In this exercise, the shear modulus of 12 crystals of space group I-4m2 is calculated one candidate at a time, using PBEsol in VASP, until one comes within 5.0 GPa of 59.8 GPa. For each candidate the volume per atom is known from earlier work, and the values are shown below.

```
candidate   volume per atom (Å³)
B3PN2                        7.6
Ga3P2N                      16.8
GaIn2AsP2                   24.4
Ga3AsP2                     20.9
Si3Ge5Sn2                   23.9
Si2SnC3                     12.0
Al2InAs2P                   23.6
ZnCd2Te3                    32.0
AlIn2Sb2As                  30.6
Al5Sb3As2                   26.7
Si5Ge                       20.4
Zn2CdS3                     21.0
```

In earlier results for crystals of space group I-4m2, crystals with a larger volume per atom have usually had a lower shear modulus. The search makes use of this trend.

The search begins with Zn2CdS3, for which the result is 26.9 GPa. The value lies below the target, and the next choice is therefore Ga3P2N, with a smaller volume per atom of 16.8 Å³. Its result is 60.8 GPa. That is within the tolerance, so the search ends here after two runs.